### Finding the biaxial strain in the (0001) plane at which Ga2In2Se3S (P3m1) reaches a target minimum direct gap

The question is at which biaxial strain in the (0001) plane the minimum direct gap of Ga2In2Se3S (P3m1) reaches 1.28 eV, within 0.04 eV. We answer it with r2SCAN+D3(BJ) calculations in VASP. Only -2, -1, 0, +1 and +2 % are possible settings for a run here.

Starting from +1 %, we obtain 0.88 eV.

That is too low. One run does not tell us which way to go, so we try -1 % next and get 1.26 eV. That is inside the tolerance. No further runs are needed.